There are 14 crystals of four elements. We need one with a density of 9.747 g/cm³ within 0.100 g/cm³. Each candidate is run separately with r2SCAN+rVV10 in the unnamed plane-wave code. Known mean atomic mass for all candidates:

```
candidate   structure  mean atomic mass (u)
SrZrAl2O6         R32                  32.9
BaTi2PbO6        Pmm2                  53.6
La2ScInO6        C2/m                  53.4
Hg6Te3SeS2       Pmmm                 144.1
SiH9C3Cl       P2_1/m                   7.8
Pb6Te3SeS2       Pmmm                 147.4
TiAlCoRu        F-43m                  58.7
BaZrAl2O6         R32                  37.9
La2ZrPbO6         R32                  67.2
CaZrAl2O6         R32                  28.1
ZnSn4PbN2       P-6m2                  96.9
Ti4ZnPbN2       P-6m2                  61.5
ZnSi4PbN2       P-6m2                  51.6
TiMoSe2S2        P3m1                  61.0
```

For crystals of four elements, earlier results show a trend: those with a higher mean atomic mass mostly have a higher density. The search uses this.

ZnSi4PbN2 is calculated first and gives 5.269 g/cm³.

Too low. Next is a crystal with a higher mean atomic mass: Hg6Te3SeS2, at 144.1 u. It gives 9.678 g/cm³.

This crystal fits the target 9.747 g/cm³. The search ends here, after two runs.